For LiYO2 (P2_1/c), find the biaxial strain in the (001) plane at which the volume per atom comes to 12.828 Å³ within 0.030 Å³. Each run is a calculation with PBE in Quantum ESPRESSO. Only the following settings are available: -2.4, -1.2, 0, +1.2 and +2.4 %.

Run one is made at 0 % and gives 13.193 Å³. Here the value is too high. It is known that stretching a crystal usually gives it more volume, so -2.4 % is chosen next. The run gives 12.848 Å³. Since this lies within the tolerance of the target value, no further runs are needed.